### Selecting a crystal from films that contain phosphorus by its ionisation energy

The question in this part is which of 12 films that contain phosphorus has an ionisation energy of 5.861 eV, within 0.030 eV, where the ionisation energy is calculated for one candidate at a time with LDA in the unnamed plane-wave code.

The band gap of each candidate is already known from earlier calculations and is listed in the table below.

```
candidate          crystal structure                   film  band gap (eV)
InP(10-10)                  wurtzite                  3.6 Å          1.701
Al2Ga2As3P(11-20)                R3m                  3.9 Å          1.718
Ga2In3As2P3(010)                Imm2                  4.0 Å          1.239
Ga5AsP2N2(11-20)                 R3m                  5.4 Å          0.684
InCuPI(11-20)                    R3m                 18.6 Å          0.762
Al2GaP3(11-20)                  P3m1                  3.8 Å          2.006
Ga3AsP2(11-20)                  P3m1                  3.9 Å          1.615
AlInP2(11-20)                    R3m                  4.0 Å          1.912
Ga2SbP(110)                        –  9 Å, P at the surface          0.337
GaAlP2(11-20)                   P3m1                  9.6 Å          1.590
In3AsP2(11-20)                  P3m1                  8.3 Å          1.079
BP(11-20)                   wurtzite                  7.9 Å          0.969
```

The choice of candidates was guided by earlier results for films that contain phosphorus, which show that those with a larger band gap mostly have a higher ionisation energy as well.

The search begins with Al2Ga2As3P(11-20), for which the calculation gives 5.702 eV. Because the last result is too low, Al2GaP3(11-20) was taken next, as its band gap of 2.006 eV is larger, and the calculation gives 6.039 eV. Drawing a straight line through the last two results, the target would be reached at a band gap of about 1.854 eV, so the nearest remaining candidate, AlInP2(11-20) (1.912 eV), was calculated next and gives 5.873 eV. This is close enough to the target of 5.861 eV, so this crystal is the one that was sought, found after three runs.